Search among crystals that contain selenium for a wanted maximum zone-centre phonon frequency without LO shift

Calculations with Stillinger-Weber in LAMMPS were run one candidate at a time to find which of 10 crystals that contain selenium had a maximum zone-centre phonon frequency without LO shift of 255.77 cm⁻¹, within 4.00 cm⁻¹.

For each candidate, the volume per atom was available from previous calculations. These values are listed here.

| candidate | structure | volume per atom (Å³) |
|---|---|---|
| ZnCdTeSe | R3m | 28.072 |
| Cd4HgTe3Se2 | R3m | 31.352 |
| Cd5HgTe4Se2 | P3m1 | 31.846 |
| Cd5TeSe4 | Imm2 | 28.858 |
| Hg5Te3Se2 | R3m | 31.395 |
| ZnCd3Se4 | Cm | 26.383 |
| ZnCd2HgSe4 | P3m1 | 26.424 |
| Hg4TeSe2S | Pm | 28.593 |
| Cd4TeSeS2 | Cm | 27.661 |
| Cd5TeSe4 | I-4m2 | 28.869 |

The choice of the next candidate followed earlier results for crystals that contain selenium, in which a larger volume per atom was mostly accompanied by a lower maximum zone-centre phonon frequency without LO shift. The first candidate was ZnCdTeSe, whose maximum zone-centre phonon frequency without LO shift came out at 301.34 cm⁻¹. That was too high, so a crystal with a larger volume per atom came next: Cd5TeSe4 (I-4m2), whose volume per atom was 28.869 Å³. It gave 255.96 cm⁻¹. This time the target was met: Cd5TeSe4 (I-4m2) gave 255.96 cm⁻¹, after two runs in total.